# Finding a match for a given density in crystals of space group P4mm that contain oxygen

There are 14 crystals of space group P4mm that contain oxygen. We need one with a density of 5.17 g/cm³ within 0.20 g/cm³. Each candidate is run separately with SevenNet-0 in SevenNet.

The table lists the known mean atomic mass of each candidate.

| candidate | mean atomic mass (u) |
|---|---|
| K3Nb2BiO9 | 43.74 |
| SrTi2PbO6 | 48.65 |
| HfPbO3 | 86.74 |
| Sr2HfTiO6 | 49.76 |
| SrSn2PbO6 | 62.82 |
| MgHfO3 | 50.16 |
| MgZrO3 | 32.71 |
| Y2BrClO2 | 54.19 |
| MgTiO3 | 24.03 |
| Ba2TiPbO6 | 62.57 |
| BaSrZrNbO6 | 50.51 |
| PbZrO3 | 69.28 |
| ZrSnPb2O6 | 72.03 |
| Fe2SeI2O | 76.74 |

Earlier results for crystals of space group P4mm that contain oxygen show that a higher mean atomic mass mostly goes with a higher density. This guides the choice. The first run is on Fe2SeI2O. It gives 5.53 g/cm³. The result is above target. We move to a lower mean atomic mass and pick ZrSnPb2O6 (72.03 u). Result: 8.13 g/cm³. The result for ZrSnPb2O6 moved away from the target, against the rule of thumb. The mean atomic mass does not decide alone. The search continues. As the value exceeded the target, the next candidate was K3Nb2BiO9, whose mean atomic mass was lower at 43.74 u. The result was 5.17 g/cm³. This is the crystal that was looked for. The search ends after three runs.